# The maximum zone-centre phonon frequency without LO shift of crystals that contain chlorine: a search for a given value

Calculations with PBE in GPAW are performed on one candidate at a time to find which of 10 crystals that contain chlorine has a maximum zone-centre phonon frequency without LO shift of 357.7 cm⁻¹, within 9.0 cm⁻¹.

Earlier calculations provide the mean nearest-neighbour distance for each candidate, as summarized below.

\begin{tabular}{lrr}
\hline
candidate & structure & mean nearest-neighbour distance (Å) \\
\hline
Cs5RbCl6 & P2/m & 3.57 \\
CsBa2PCl2 & P-6m2 & 3.33 \\
Li2BrCl & P4/mmm & 2.66 \\
K4I3Cl & Pm-3m & 3.50 \\
KNa2SbCl6 & P4/m & 2.78 \\
CdHgPCl & Pmm2 & 2.54 \\
PbClF & P4/nmm & 2.75 \\
SrMgCl4 & R-3m & 2.71 \\
AgCl & rock salt & 2.80 \\
KCdCl3 & cubic perovskite & 2.84 \\
\hline
\end{tabular}

Earlier results indicate that, within crystals that contain chlorine, the maximum zone-centre phonon frequency without LO shift mostly falls as the mean nearest-neighbour distance rises: those with a larger mean nearest-neighbour distance have a lower maximum zone-centre phonon frequency without LO shift. The search was directed on this basis.

The first crystal examined is Li2BrCl, and its maximum zone-centre phonon frequency without LO shift is 251.9 cm⁻¹.

The result lies below the target. Accordingly, CdHgPCl, whose mean nearest-neighbour distance of 2.54 Å is smaller, is calculated next and gives 361.8 cm⁻¹.

This crystal meets the target within the tolerance and is thus the one being looked for.